**Target uniaxial stress for InAs (zinc blende): scan of strain along [001] under uniaxial stress**

Which strain along [001] under uniaxial stress gives InAs (zinc blende) a uniaxial stress of 0.8 GPa within 0.1 GPa? Runs with LAK in VASP 6.6.1 answer this. Runs are possible only at -2.4, -1.2, +1.2 and +2.4 %.

Run 1 at -1.2 %: -0.7 GPa.

As more stretching needs more tensile stress, a value that is too low points to +1.2 %. That run gives 0.8 GPa. That matches 0.8 GPa within tolerance, and the search stops here, after two runs.